The goal is a crystal with a band gap of 1.394 eV. A deviation of up to 0.100 eV is accepted. There are 9 crystals that contain germanium to choose from. We calculate them one by one with PBE in ABINIT 10.8.3. The crystal structures had been relaxed with LDA before these calculations. The known mean atomic mass of the candidates is as follows.

| candidate | mean atomic mass (u) |
|---|---|
| TiGeO4 (P2_1) | 30.7 |
| Si3Ge3N8 (C2) | 29.6 |
| SiGe5N8 (I-4) | 35.9 |
| Hf3Ge3N8 (C2) | 61.8 |
| Pd2Ge (P-62m) | 95.2 |
| Hf5GeN8 (Pm) | 76.9 |
| Si2Ge3Pb2C (Cmm2) | 87.6 |
| Pd2Pt4Ge3 (Amm2) | 134.6 |
| Ge3Sn (P-6m2) | 84.1 |

The choice follows a trend seen in earlier results for crystals that contain germanium. Those with a higher mean atomic mass mostly have a smaller band gap.

The search begins with Si3Ge3N8, which gives a band gap of 3.207 eV. The result is too high. We turn to a higher mean atomic mass and choose Hf5GeN8 (76.9 u). It yields 1.445 eV. This is the crystal that was sought.